Finding the biaxial strain in the (110) plane that gives LaCuSO (P4/nmm) a chosen mean nearest-neighbour distance

We look for the biaxial strain in the (110) plane at which the mean nearest-neighbour distance of LaCuSO (P4/nmm) reaches 2.400 Å, within 0.001 Å, using PBE in VASP 6.6.1. We can run at 0, +0.5, +1 and +1.5 % only.

Starting at +1.5 %, the calculation yields 2.402 Å.

It is known that stretching a crystal usually moves its atoms apart. As the current value is too high, the search moves to +1 % and obtains 2.399 Å.

With 2.399 Å at +1 %, the target of 2.400 Å is met after two runs.

Between the runs, an interpolation puts exactly 2.400 Å at about +1.167 %.